A series of PBEsol calculations with VASP 6.6.1 was used to identify the biaxial strain in the (001) plane at which the maximum zone-centre phonon frequency without LO shift of Si3C (P-4m2) comes to 607.1 cm⁻¹, within 3.0 cm⁻¹. Calculations are available only at the following settings: 0, +1.2, +2.4 and +3.6 %.

We began at 0 %, which yields 625.8 cm⁻¹. Since the initial calculation was performed at the extreme setting and already exceeded the target, the search could continue in one direction only. The setting +1.2 % was examined next and yielded 612.4 cm⁻¹. The last step went in the right direction but not far enough, so the next run was made further on, at +2.4 %. It gives 599.1 cm⁻¹. Although the target of 607.1 cm⁻¹ is bracketed by the results at the adjacent settings +1.2 % and +2.4 %, neither result lies within the tolerance. Of the two, +1.2 % comes closest, giving 612.4 cm⁻¹. Interpolating linearly between them places the target near +1.7 %.